Which of the crystals of space group Cm has the wanted formation energy

Of 13 crystals of space group Cm, one is sought whose formation energy is -0.3942 eV/atom, within 0.0600 eV/atom. Runs use LDA in CP2K, one candidate after another. Values of volume per atom for the candidates come from earlier calculations and are given below.

```
candidate    volume per atom (Å³)
GaAlSb2                    28.073
Mg3ZnS4                    21.461
Si3GeSn2                   23.756
Al5InSb4As2                27.039
Ga2SeS                     22.160
GaIn3Sb2As2                29.140
BiSbI                      34.206
Si2Sn                      23.566
Cd4Se3S                    26.739
ScAlGaN3                   11.702
Al2Ga5InAs8                22.855
YScIn2N4                   12.405
ZnPbSe2                    26.230
```

In earlier results for crystals of space group Cm, the formation energy was mostly higher where the volume per atom was larger. This rule, limited to crystals of space group Cm, informs the selection. Starting with GaAlSb2, the result is -0.1618 eV/atom. That is too high, so next comes a crystal with a smaller volume per atom: ZnPbSe2, at 26.230 Å³. It gives -0.3712 eV/atom. The crystal matches the target of -0.3942 eV/atom, so no further crystals need checking.